Which of 11 crystals that contain tungsten has a formation energy of −1.2191 eV/atom, within 0.0800 eV/atom? We calculate the formation energy one candidate at a time with PBEsol in VASP.

For each candidate, the mean atomic mass is already available, as shown in the following table.

| candidate | mean atomic mass (u) |
|---|---|
| AlPtW6 (Pm-3) | 165.64 |
| Co4W4B2AsP (Pm) | 91.55 |
| CoIrW (Imma) | 145.00 |
| Ni4WMo3O16 (C2) | 40.10 |
| TiNbWMoO8 (Pm) | 45.71 |
| Nb2RuWC4 (Pmm2) | 64.85 |
| CoW6Mo (P-6m2) | 157.24 |
| TaWGe (P3m1) | 145.81 |
| Zr2AlWN4 (Cm) | 56.16 |
| Ir3WO8 (C2/m) | 74.04 |
| W5MoN6 (Imm2) | 91.60 |

The choice of candidates was guided by earlier results for crystals that contain tungsten, in which a higher mean atomic mass mostly came with a higher formation energy.

The search starts with CoIrW, for which the formation energy is 0.0349 eV/atom. To bring the result down, we choose a crystal with a lower mean atomic mass, Ir3WO8 at 74.04 u, which gives −1.1759 eV/atom. That places it within the tolerance, and the search concludes after two runs.